Tuning the lattice parameter c of YH2F (P4/mmm) by pressure

A series of PET-MAD-S 1.6 calculations in UPET 0.3.1 was undertaken to establish the pressure at which the lattice parameter c of YH2F (P4/mmm) lies within 0.0040 Å of 4.2577 Å. The available settings are limited to 0, 1.5, 3 and 6 GPa, and calculations at intermediate values are not possible.

The initial run was made at 0 GPa and produced 4.3453 Å. It is established that pressure usually shortens the lattice parameters. Given that the value so far is too high, the next setting to examine is 1.5 GPa, and its result is 4.3215 Å.

On a straight-line estimate through the last two results, the target lies at about 5.5 GPa. The next run was therefore made at 6 GPa, the nearest possible setting, and gave 4.2587 Å. The search is therefore complete, having required three runs in total.